We determine the strain along [001] under uniaxial stress at which K2O (antifluorite) attains a minimum direct gap of 2.324 eV to within 0.005 eV, using PBEsol in FLEUR. Runs can be carried out only at -1.6, -0.8, 0, +0.8 and +1.6 %, with no intermediate settings.

At −1.6 %, the initial calculation yields 2.427 eV. The opening run at the edge of the range produced a value that is too high. With one side excluded, the search continues at 0 %, which yields 2.386 eV.

The last two results, joined by a straight line, meet the target at roughly +2.42 %. At +1.6 %, the nearest setting, the calculation yields 2.327 eV. The result is close enough to the target of 2.324 eV, so no further runs are needed.